Crystals that contain gallium: locating a crystal with a chosen mean nearest-neighbour distance

Target: a mean nearest-neighbour distance of 2.35 Å, within 0.01 Å. Candidates: 13 crystals that contain gallium. Method: LDA in GPAW, one candidate per run.

We already know the mean atomic mass of all candidates. The table shows it.

<table>
<tr><th>candidate</th><th>mean atomic mass (u)</th></tr>
<tr><td>AlGaNi2 (Heusler)</td><td>54</td></tr>
<tr><td>Nb6GaGe (Pm-3)</td><td>87</td></tr>
<tr><td>AlGa2P3 (P3m1)</td><td>43</td></tr>
<tr><td>Ga2InAs3 (P3m1)</td><td>80</td></tr>
<tr><td>AlGa2N3 (I-4m2)</td><td>35</td></tr>
<tr><td>ZnGaInSe4 (I-4)</td><td>81</td></tr>
<tr><td>Ga3As2P (Cc)</td><td>65</td></tr>
<tr><td>YGaSe3 (P3m1)</td><td>79</td></tr>
<tr><td>Al2GaInP4 (P-42m)</td><td>45</td></tr>
<tr><td>Ga2NiRu (P4/mmm)</td><td>75</td></tr>
<tr><td>GaSb (R-3m)</td><td>96</td></tr>
<tr><td>Ga2CdS4 (spinel)</td><td>54</td></tr>
<tr><td>Al3Ga2In3As8 (Pm)</td><td>73</td></tr>
</table>

This trend holds for crystals that contain gallium in earlier results: a higher mean atomic mass mostly means a larger mean nearest-neighbour distance. It guides the next choice.

1. For AlGaNi2, the first candidate, the mean nearest-neighbour distance is 2.46 Å.
2. Too high, so a crystal with a lower mean atomic mass is tried: Al2GaInP4, at 45 u, which gives 2.38 Å.
3. A linear estimate from the last two results points to a mean atomic mass near 42 u. The closest remaining candidate is AlGa2P3 (43 u). Its result is 2.35 Å.

This is the crystal sought. In total, three runs were made.